**La4TeSO4 (Cmmm): finding the biaxial strain in the (100) plane that gives a target density**

At which biaxial strain in the (100) plane does the density of La4TeSO4 (Cmmm) come to 5.96 g/cm³, within 0.01 g/cm³? This is determined here by calculations with r2SCAN, carried out in the unnamed code. Only the settings -0.8, 0, +0.8 and +1.6 % were available for the runs.

The search begins at 0 %, with a result of 6.09 g/cm³.

At this point the result is too high. It is known that stretching a crystal usually lowers its density. This points the search toward +1.6 %, where the value is 5.96 g/cm³.

With 5.96 g/cm³ at +1.6 %, the target of 5.96 g/cm³ is met. The search took two runs.